Search over biaxial strain in the (001) plane for a chosen mean nearest-neighbour distance of Si2SnC3 (I-4m2)

At which biaxial strain in the (001) plane does the mean nearest-neighbour distance of Si2SnC3 (I-4m2) come to 1.9321 Å, within 0.0020 Å? The search answers this with MACE-MPA-0+D3(BJ) calculations in MACE 0.3.16. Calculations are available only at -2.4, -1.2, 0, +1.2 and +2.4 %.

The first run is at 0 %. It gives 1.9420 Å.

A result that is too high calls for a change of setting. The change is chosen because stretching a crystal usually moves its atoms apart. −2.4 % is taken next. It yields 1.9245 Å.

The last two runs define a straight line. It meets the target at about −1.4 %. The next run is at −1.2 %, the nearest available setting, and gives 1.9331 Å.

The target of 1.9321 Å is reached within the tolerance. The search ends after three runs.

The table below lists all runs described above, in the order in which they were made.

```
strain (%)  mean nearest-neighbour distance (Å)
0                                        1.9420
−2.4                                     1.9245
−1.2                                     1.9331
```